Matching a target ionisation energy within sheets that contain bromine

Using PBE+D3(BJ) in VASP, candidates among 10 sheets that contain bromine are calculated one by one until one has an ionisation energy within 0.1 eV of 6.0 eV. The mean nearest-neighbour distance of each candidate is known from earlier calculations:

| candidate | form | mean nearest-neighbour distance (Å) |
|---|---|---|
| TiIrBr6 | single layer | 2.52 |
| LiBiBr4 | 2 layers | 2.78 |
| ScAgBr4 | single layer | 2.68 |
| InSb2Se4Br | single layer | 2.71 |
| Mg2Br3Cl | single layer | 2.60 |
| NiBr2 | parallel, Br over a deeper Br | 2.53 |
| Mg4I5Br3 | single layer | 2.78 |
| GdYBr6 | single layer | 2.80 |
| GaSBr | 2 layers | 2.46 |
| SrPbI2Br2 | single layer | 3.12 |

For sheets that contain bromine, earlier results suggest that a larger mean nearest-neighbour distance mostly comes with a higher ionisation energy. The candidates are picked with this in mind. First comes Mg4I5Br3. Its ionisation energy is 6.4 eV. The result lies above the target, so ScAgBr4, whose mean nearest-neighbour distance is smaller at 2.68 Å, is tried. It gives 6.0 eV. The search therefore ends here, after two runs, with the crystal that reaches 6.0 eV.